# Screening thallium-doped crystals by change in volume per atom

Among 9 thallium-doped crystals, which one has a change in volume per atom of -0.40 % (within 0.08 %)? We compute candidates singly with PBEsol in VASP.

Earlier calculations supply the distance to the site's neighbours for all candidates. We list them in the table below.

```
candidate   crystal structure                                                                defect  mean distance to neighbours (Å)
NiSi3P4                  Fmm2  Tl-doped, +0.75% biaxial strain in the (110) plane, cell of 32 atoms                            2.516
Pb2TeSe                  R-3m                                            Tl-doped, cell of 28 atoms                            3.165
CdCu2SiSe4                I-4                                            Tl-doped, cell of 32 atoms                            2.802
MgPb2Te2Se               P3m1                                            Tl-doped, cell of 24 atoms                            3.207
Sc2AlSi2               P4/mbm                                            Tl-doped, cell of 30 atoms                            2.732
CsRbSb2O6               Fm-3m                                            Tl-doped, cell of 40 atoms                            2.824
Cd5Te4S                   R3m                                            Tl-doped, cell of 30 atoms                            2.885
In2Hg5Te8               I-4m2                                            Tl-doped, cell of 30 atoms                            2.956
KNiF3        cubic perovskite                                            Tl-doped, cell of 30 atoms                            2.854
```

Earlier results for thallium-doped crystals show that those with a larger distance to the site's neighbours mostly have a smaller change in volume per atom. We use this to guide the choice. First we compute Tl-doped In2Hg5Te8 and find a change in volume per atom of 1.45 %. Since the value is too high, we choose Tl-doped MgPb2Te2Se, with a larger distance to the site's neighbours of 3.207 Å, and obtain -0.51 %. A linear estimate from the last two results suggests a distance to the site's neighbours of roughly 3.193 Å. The closest remaining candidate is Tl-doped Pb2TeSe (3.165 Å), which yields -0.35 %. That matches the target -0.40 % within the tolerance, and the search stops at this crystal after three runs.